## Finding a crystal with a set mean nearest-neighbour distance among crystals of space group Fm-3m that contain oxygen

Goal: find among 14 crystals of space group Fm-3m that contain oxygen a crystal whose mean nearest-neighbour distance is 2.12 Å, within 0.01 Å. Each candidate was calculated separately with LDA in GPAW.

The table below gives the known mean atomic mass of each candidate.

| candidate | mean atomic mass (u) |
|---|---|
| Mg2NbAlO6 | 26 |
| Ba2ZrSnO6 | 58 |
| NaLaHf2O6 | 61 |
| KTi2BiO6 | 44 |
| Sr2FeCoO6 | 39 |
| Ca2NbAlO6 | 30 |
| Sr2ZnMoO6 | 43 |
| TiSnPb2O6 | 68 |
| KLaTi2O6 | 37 |
| LaTaSn2O6 | 65 |
| Sr2NbAlO6 | 39 |
| Ba2TaBiO6 | 76 |
| Ba2TaSbO6 | 67 |
| Ba2NbAlO6 | 49 |

The choice followed earlier results for crystals of space group Fm-3m that contain oxygen, in which a higher mean atomic mass was mostly accompanied by a larger mean nearest-neighbour distance.

1. A first calculation for NaLaHf2O6 gave 2.19 Å.
2. Too high. The next candidate, Ba2NbAlO6, had a lower mean atomic mass of 49 u and came out at 2.12 Å.

This crystal met 2.12 Å, which ended the search after two runs.